Determination of the biaxial strain in the (001) plane at which ZnBeTe2 (P-4m2) reaches a target band gap

The question is at which biaxial strain in the (001) plane the band gap of ZnBeTe2 (P-4m2) equals 1.544 eV, to within 0.020 eV. It is answered by WC calculations carried out in GPAW 26.7.0. Runs are available only at the following settings: -1.5, -0.75, 0, +0.75 and +1.5 %.

Starting at 0 %, the result is 1.626 eV. The value is too high, and the direction of change is not yet known. A second run at −0.75 % gives 1.538 eV. This is within the tolerance, and the search ends.